## Finding a crystal with a set longitudinal speed of sound among crystals of three elements

Aim: among 15 crystals of three elements, find one with a longitudinal speed of sound of 5.413 km/s (tolerance 0.300 km/s). Each candidate is calculated in turn with PBEsol, using the unnamed plane-wave code. The candidates and their mean nearest-neighbour distances, known from earlier runs:

| candidate | mean nearest-neighbour distance (Å) |
|---|---|
| MoSiC2 (P6_3mc) | 1.9242 |
| Ta3VN4 (P-6m2) | 2.1665 |
| NbWMo2 (P4/mmm) | 2.7420 |
| Ti4CN3 (I4/mmm) | 2.0980 |
| SiGe6Sn5 (P31m) | 2.5387 |
| LiInTe2 (I-42d) | 2.7445 |
| RbAg2I3 (Cmcm) | 2.9650 |
| ZrTiSi (P-62m) | 2.6483 |
| Ti2CuMo (P4/mmm) | 2.6674 |
| Si7GeC8 (Pm) | 1.8875 |
| TiTaB2 (P4/mmm) | 2.2613 |
| Li7BiO6 (R3) | 1.9290 |
| Al2NiRh (C2/m) | 2.5023 |
| HfTiC (Cmmm) | 2.1600 |
| Al6SbP5 (P3m1) | 2.3934 |

In earlier results for crystals of three elements, a lower longitudinal speed of sound was mostly found together with a larger mean nearest-neighbour distance. This steers the choice.

Run 1: Al2NiRh, with a longitudinal speed of sound of 6.124 km/s.

Result above target. Next candidate ZrTiSi, whose mean nearest-neighbour distance of 2.6483 Å is larger. It gives 7.001 km/s.

The result for ZrTiSi runs counter to the rule and away from the target, which shows the mean nearest-neighbour distance is not all that matters. The search goes on. Since the last result is too high, tried RbAg2I3 (a larger mean nearest-neighbour distance, 2.9650 Å) and got 2.020 km/s.

From a linear estimate the target should lie at a mean nearest-neighbour distance of about 2.7493 Å. The nearest candidate still untried is LiInTe2, at 2.7445 Å, which gives 2.866 km/s.

Going to a smaller mean nearest-neighbour distance because the value is too low: Ti2CuMo, mean nearest-neighbour distance 2.6674 Å, result 5.532 km/s.

This crystal meets the target of 5.413 km/s. Search ended after five runs.